The pressure at which BaZrAl2O6 (R32) reaches a set volume per atom

The task is to find the pressure at which the volume per atom of BaZrAl2O6 (R32) reaches 10.72 Å³, within 0.02 Å³. Calculations with PET-OMAD-S in UPET 0.3.1 answer this. Calculations are available only at 0, 2, 4 and 6 GPa.

A first calculation at 6 GPa yields 10.44 Å³.

A result that is too low calls for a change of setting. The change is chosen because pressure lowers the volume per atom. 2 GPa is taken next. It yields 10.67 Å³.

The last step went the right way but not far enough. The next run is at 0 GPa, further on. It gives 10.79 Å³.

The target is 10.72 Å³. It lies between the results of 0 GPa and 2 GPa, which are next to each other. Neither is close enough. The best available setting is 2 GPa, giving 10.67 Å³. Interpolating between the two gives about 1.2 GPa.